Among crystals that contain sulfur, one crystal with the wanted minimum direct gap

Which of 15 crystals that contain sulfur has a minimum direct gap of 0.38 eV, within 0.08 eV? The minimum direct gap is calculated with PBE in FLEUR, one candidate at a time. All structures entered the calculations already relaxed, the relaxation having been done with LDA. For each candidate, the mean atomic mass is available in advance, as shown here.

<table>
<tr><th>candidate</th><th>structure</th><th>mean atomic mass (u)</th></tr>
<tr><td>Cd2SeS</td><td>R3m</td><td>84</td></tr>
<tr><td>SnS2</td><td>Fd-3m</td><td>61</td></tr>
<tr><td>Zr2SN2</td><td>P6_3/mmc</td><td>49</td></tr>
<tr><td>ZrTiPb2S2O4</td><td>I4mm</td><td>68</td></tr>
<tr><td>MgS</td><td>P6_3mc</td><td>28</td></tr>
<tr><td>Pb3TeSeS</td><td>P3m1</td><td>143</td></tr>
<tr><td>ZrTiSn2S2O4</td><td>I4mm</td><td>50</td></tr>
<tr><td>Ge3TeSeS</td><td>P3m1</td><td>76</td></tr>
<tr><td>FeRuS4</td><td>P2/m</td><td>48</td></tr>
<tr><td>Zn6SeS5</td><td>P3m1</td><td>53</td></tr>
<tr><td>ZnS</td><td>wurtzite</td><td>49</td></tr>
<tr><td>ZnS</td><td>zinc blende</td><td>49</td></tr>
<tr><td>Zn2SeS</td><td>R3m</td><td>60</td></tr>
<tr><td>NaNbSeS</td><td>P-6m2</td><td>57</td></tr>
<tr><td>MgHgS2</td><td>R3m</td><td>72</td></tr>
</table>

Previous results for crystals that contain sulfur reveal that the mean atomic mass and the minimum direct gap tend to move in opposite directions, those with a higher mean atomic mass mostly having a smaller minimum direct gap. This helps to narrow the search. Beginning with SnS2, the minimum direct gap is found to be 1.25 eV. Too high, then. Moving to a higher mean atomic mass leads to Cd2SeS (84 u), for which the calculation returns 0.79 eV. The result exceeds the target, and the search turns to a higher mean atomic mass. The choice is Pb3TeSeS, at 143 u, which yields 0.35 eV. That matches the target of 0.38 eV, so this crystal is the one being looked for.